Screening crystals with the spinel structure for a chosen minimum direct gap

Among 15 crystals with the spinel structure, we are looking for one with a minimum direct gap of 1.137 eV, within 0.200 eV. We compute the minimum direct gap for one crystal after another, using HSE06@PBE in GPAW. We took the structures as relaxed with PBE and did not relax them again.

Here is the mean atomic mass of each candidate, known before the search starts.

| candidate | mean atomic mass (u) |
|---|---|
| Li2WO4 | 37 |
| ZnIn2O4 | 51 |
| Lu2HgS4 | 97 |
| Rb2WO4 | 60 |
| Na2WO4 | 42 |
| ZnAl2O4 | 26 |
| HfZn2O4 | 53 |
| Lu2ZnS4 | 78 |
| Al2CdSe4 | 69 |
| ZnAl2Se4 | 62 |
| ZnGa2O4 | 38 |
| Cd2SnO4 | 58 |
| K2WO4 | 47 |
| HgAl2Se4 | 81 |
| Lu2CdS4 | 84 |

For crystals with the spinel structure, earlier results suggest that a higher mean atomic mass mostly goes with a smaller minimum direct gap. That tells us which candidate to try.

First up is Li2WO4, with a minimum direct gap of 6.566 eV.

Too high. Lu2CdS4, whose mean atomic mass is 84 u, is higher in mean atomic mass and gives 2.165 eV.

A straight line through the two latest results crosses the target at a mean atomic mass of about 95 u. So we pick Lu2HgS4, with 97 u, and get 1.312 eV.

That settles it: this is the crystal we were looking for, found after three runs.